Among 9 lead-doped crystals, one with a substitution energy of 2.8 eV, within 0.2 eV, is sought. The substitution energy is calculated for one candidate at a time at the PBEsol level with the unnamed code. Earlier calculations provide the change in volume per atom of every candidate, and these values are collected below.

```
candidate   crystal structure                      defect  change in volume (%)
Ca2NiH4                  Cmmm  Pb-doped, cell of 28 atoms                   1.2
GaAgO2                   R-3m  Pb-doped, cell of 52 atoms                   3.0
Ta2NbN3                    P3  Pb-doped, cell of 36 atoms                   1.7
BaBiO3                    R-3  Pb-doped, cell of 30 atoms                  -0.8
AlCu                     C2/m  Pb-doped, cell of 30 atoms                   2.9
Al2GaInP4                 R3m  Pb-doped, cell of 32 atoms                   2.5
Ba5Ga5Sn                P-6m2  Pb-doped, cell of 44 atoms                   0.2
Hf3Ti3C2N4                 Cm  Pb-doped, cell of 36 atoms                   3.7
Co3PdSi3Ge                 R3  Pb-doped, cell of 32 atoms                   3.0
```

Earlier results for lead-doped crystals show that a larger change in volume per atom mostly goes with a higher substitution energy, and this trend is used to guide the choice of candidates.

Pb-doped Ba5Ga5Sn is calculated first and gives 0.2 eV. As the result is too low, Pb-doped Ta2NbN3 is calculated next, its change in volume per atom of 1.7 % being larger. It yields 5.4 eV. A straight line through the last two results places the target at a change in volume per atom of about 0.9 %. Of the remaining candidates, Pb-doped Ca2NiH4 (1.2 %) lies closest and gives 1.4 eV. The wanted crystal could not be located among the candidates examined. It is inferred from the results and the governing rule that its change in volume per atom lies between 1.2 % and 1.7 %, a range in which no untried candidate is found. Across the three runs performed, the closest value, 1.4 eV, was computed for Pb-doped Ca2NiH4.